The substitution energy of 13 tin-doped crystals is not yet known. One with 1.029 eV, within 0.070 eV, is wanted. They are calculated one at a time with PBE in the unnamed code.

Earlier calculations give the change in volume per atom for each candidate. They are listed below.

<table>
<tr><th>candidate</th><th>crystal structure</th><th>defect</th><th>change in volume (%)</th></tr>
<tr><td>Cr4AlCuS8</td><td>F-43m</td><td>Sn-doped, cell of 28 atoms</td><td>2.43</td></tr>
<tr><td>MgGa2O4</td><td>Imma</td><td>Sn-doped, cell of 56 atoms</td><td>2.04</td></tr>
<tr><td>NbAl10Mo</td><td>R-3</td><td>Sn-doped, cell of 48 atoms</td><td>1.08</td></tr>
<tr><td>InCuO2</td><td>R-3m</td><td>Sn-doped, cell of 28 atoms</td><td>0.95</td></tr>
<tr><td>SrAl2GaSi</td><td>P-3m1</td><td>Sn-doped, cell of 40 atoms</td><td>1.03</td></tr>
<tr><td>AlGa3P4</td><td>Amm2</td><td>Sn-doped, cell of 32 atoms</td><td>1.96</td></tr>
<tr><td>CoNi3Si8</td><td>Pmmm</td><td>Sn-doped, cell of 24 atoms</td><td>3.74</td></tr>
<tr><td>Sc2Si2O7</td><td>C2/m</td><td>Sn-doped, cell of 55 atoms</td><td>1.03</td></tr>
<tr><td>Al3GaInAs5</td><td>R3m</td><td>Sn-doped, cell of 40 atoms</td><td>0.73</td></tr>
<tr><td>MgZnO2</td><td>P-4m2</td><td>Sn-doped, cell of 32 atoms</td><td>3.35</td></tr>
<tr><td>Ti3WSi8</td><td>Amm2</td><td>Sn-doped, cell of 48 atoms</td><td>1.67</td></tr>
<tr><td>ZrSi2</td><td>Cmcm</td><td>Sn-doped, +1.2% biaxial strain in the (001) plane, cell of 30 atoms</td><td>0.93</td></tr>
<tr><td>Ga7Sb6As</td><td>R3m</td><td>Sn-doped, cell of 42 atoms</td><td>0.02</td></tr>
</table>

For tin-doped crystals, earlier results link change in volume per atom and substitution energy. A larger change in volume per atom usually comes with a higher substitution energy. The next candidate is chosen on this basis.

First comes Sn-doped MgGa2O4, with a substitution energy of 2.173 eV.

The result lies above the target. Next is Sn-doped NbAl10Mo, with a smaller change in volume per atom of 1.08 %. It gives 1.006 eV.

This crystal matches the target. The search ends after two runs.